r2SCAN calculations in VASP are run on 9 crystals of space group Cc that contain oxygen, one at a time, until one shows an effective hole mass of 1.88 mₑ within 0.08 mₑ.

Known band gaps from earlier calculations, one per candidate:

```
candidate,band gap (eV)
Na4GeO3,2.26
Na4SnO3,2.14
TiGeN2O,2.96
Mg2GeSnO6,2.70
NbVO5,2.34
Mg2TiGeO6,4.28
Na4PbO3,2.43
MgZn3O4,1.84
TiRuO3,1.01
```

Among crystals of space group Cc that contain oxygen, a larger band gap has mostly gone with a larger effective hole mass in earlier results, and the search uses this. NbVO5 is calculated first and gives 2.60 mₑ. To bring the value down, the next choice has a smaller band gap: MgZn3O4, with 1.84 eV, giving 0.80 mₑ. A straight line through the last two results puts the target at a band gap of about 2.14 eV. Of the remaining candidates, Na4SnO3 comes nearest (2.14 eV) and gives 1.95 mₑ. This crystal is the match, and the search concludes.